The aim is to find the shear strain between [100] and [001] at which SrCaTi2O6 (I-42m) attains a mean nearest-neighbour distance of 2.0274 Å (tolerance 0.0007 Å). Calculations with MACE-MPA-0 in MACE 0.3.16 are used to answer this. The admissible settings are limited to 0, +1.5, +3 and +4.5 %.

The first run, at 0 %, gives 2.0853 Å.
An extreme setting was used for the first run, and the resulting value exceeded the target. The remaining settings all lie on one side of it. Of these, +3 % came next and gave 2.0259 Å.
Since the target falls between the values at 0 % and +3 %, the next run is made at +1.5 %, between them, and yields 2.0277 Å.
The target is thereby reached within the tolerance, which ends the search after a total of three runs.

The runs described above are collected in the table that follows, ordered as they were performed.

| strain (%) | mean nearest-neighbour distance (Å) |
|---|---|
| 0 | 2.0853 |
| 3 | 2.0259 |
| 1.5 | 2.0277 |